### Setting the change in volume per atom of InSe (P6_3/mmc) by variation of pressure

The aim is to find the pressure that brings the change in volume per atom of InSe (P6_3/mmc) to −5.3 %, within a tolerance of 0.2 %. The calculations are carried out with PBE+D3(BJ) in GPAW. The accessible settings are limited to 0.5, 1, 1.5 and 2 GPa, and the answer is therefore confined to these values.

The series began at 2 GPa, with a result of −5.7 %.

Since the first run already sat at the end of the range and fell short of the target, the only settings left to test are on the opposite side. Setting 1 GPa was taken next and gave −3.2 %.

With the target between the values at 1 GPa and 2 GPa, the intermediate setting 1.5 GPa was tried. It gave −4.6 %.

The target of −5.3 % is bracketed by the results for 1.5 GPa and 2 GPa, which are neighbours among the available settings. Both miss the tolerance, so no setting is accepted. The result for 2 GPa is the closest, at −5.7 %. By linear interpolation the target would be reached at about 1.82 GPa.